**Choice of pressure for a required minimum direct gap in Cd2TeSe (P3m1)**

Task: find the pressure at which the minimum direct gap of Cd2TeSe (P3m1) reaches 1.05 eV, within 0.01 eV. Calculations use HSE06@PBE in GPAW. Geometry relaxation was done with a different method, LDA, before these calculations. The calculations cover 0, 2, 4 and 8 GPa. No other settings are available.

Start at 0 GPa. Result: 1.00 eV. Run one was made at an extreme setting and came out too low. That leaves settings on one side only. 4 GPa is next, with a result of 1.10 eV. A linear estimate puts the target near 2.0 GPa. The run at 2 GPa, the nearest available, gives 1.06 eV. This falls within the tolerance, and the search is done.